# Which biaxial strain in the (001) plane gives Li (bcc) the wanted Fermi velocity

Calculations with PBEsol in Elk serve to determine the biaxial strain in the (001) plane at which Li (bcc) reaches a Fermi velocity of 8.238 ×10⁵ m/s, within 0.010 ×10⁵ m/s. Calculations can be carried out only at the following settings: -4.5, -3, -1.5 and 0 %.

The first run, at −4.5 %, gives 8.132 ×10⁵ m/s. Because the opening run used the extreme setting and fell short of the target, the remaining options all lie on one side of it. Next in line is −3 %, with a result of 8.245 ×10⁵ m/s. Here the result falls within the tolerance, which concludes the search. Between the runs, interpolation puts the point of exactly 8.238 ×10⁵ m/s at about −3.09 %.